The share of As replaced by P at which RbCd4As3 (R-3m) reaches a target lattice parameter a

This section searches for the share of As replaced by P that brings the lattice parameter a of RbCd4As3 (R-3m) to 7.639 Å, within 0.010 Å. All runs use PBE in VASP. The calculations are possible at 0, 16.7, 50, 83.3 and 100 % and at no other setting.

We start at 50 % and obtain 7.778 Å.

This is too high, and one run does not show which way to move, so we make a second run at 83.3 %. It gives 7.675 Å.

We fit a straight line to the last two runs and find the target at roughly 95 %. Running at 100 %, the nearest available setting, gives 7.642 Å.

This meets the target of 7.639 Å within the tolerance, and the search finishes after three runs.

Here are all the runs described above, listed from first to last:

\begin{tabular}{lr}
\hline
share replaced (\%) & a (Å) \\
\hline
50 & 7.778 \\
83.3 & 7.675 \\
100 & 7.642 \\
\hline
\end{tabular}